At which biaxial strain in the (0001) plane does the density of HfMoSi2C4 (P3m1) reach 6.39 g/cm³, within 0.01 g/cm³? Calculations with PET-OMat-S in UPET answer this. Values are available at -3, -2, -1 and 0 %. Other settings have no entries.

First run: at 0 %, 6.30 g/cm³.

The value so far is too low. Since stretching a crystal usually lowers its density, the next run uses -2 %. It gives 6.48 g/cm³.

The last two runs give a linear estimate of about -1.0 %. The next run is at -1 %, the nearest available setting. It gives 6.39 g/cm³.

The target is met within the tolerance. The search ends after three runs.